Finding the number of layers that gives WMoO4 (Cm) the wanted minimum direct gap

I need the number of layers at which WMoO4 (Cm) has a minimum direct gap of 1.519 eV, with a tolerance of 0.020 eV. To find it I ran PBE calculations in CP2K at several settings. Structural relaxation was done separately, with PBE+D3(BJ), before the calculations reported here. My runs are limited to 1, 2, 3 and 5 layers.

My first setting was 5 layers, which gives 1.453 eV. I began at one end of the available settings. The value was too low, so the only settings left to try were on one side, and I continued with 3 layers. It gave 1.506 eV. That is within tolerance, so I stopped there.